Data on GeO2 (rutile): biaxial strain in the (001) plane and the resulting band gap

At which biaxial strain in the (001) plane does the band gap of GeO2 (rutile) come to 3.698 eV, within 0.020 eV? Calculations with mBJ in VASP 6.6.1 are used to answer this. Each structure had first been relaxed with PBEsol. Calculations are available only at the following settings: -1.5, 0, +1.5 and +3 %.

The search begins at 0 %, which gives 3.543 eV. Too low so far. To find out which way to move, a second run is made at -1.5 %, and it yields 3.710 eV.

That is close enough to 3.698 eV, and no further runs are made. In total two runs were needed. Between the runs, interpolation puts exactly 3.698 eV at about -1.39 %.